Question: which of 8 crystals of three elements has a mean nearest-neighbour distance of 2.58 Å, within 0.01 Å? Mean nearest-neighbour distance was calculated one candidate at a time with PET-OMat-S in UPET. Candidates with their known mean atomic mass:

```
candidate  structure  mean atomic mass (u)
Ir4SiGe         R-3m                 144.9
Si4Ge3Sn5       P3m1                  77.0
CoNi3Si8        Pmmm                  38.3
V3Ga3N8          P-6                  33.9
Al2BiP          P3m1                  73.5
ZrPtSi          Pnma                 104.8
Si7Ge8Sn          Pm                  56.0
FeNiPt          I4mm                 103.2
```

For crystals of three elements, previous results show a trend: higher mean atomic mass, mostly larger mean nearest-neighbour distance. The choice of candidates follows it. First candidate: Si7Ge8Sn, with a mean nearest-neighbour distance of 2.43 Å. Too low. Moving to a higher mean atomic mass, I ran Si4Ge3Sn5 (mean atomic mass 77.0 u) and got 2.54 Å. Since the value is too low, a higher mean atomic mass is needed. FeNiPt, with 103.2 u, gives 2.50 Å. FeNiPt goes the wrong way relative to the trend. Mean atomic mass alone does not decide the outcome. Since the value is too low, a higher mean atomic mass is needed. ZrPtSi, with 104.8 u, gives 2.59 Å. This crystal meets the target within the tolerance. Total: four runs.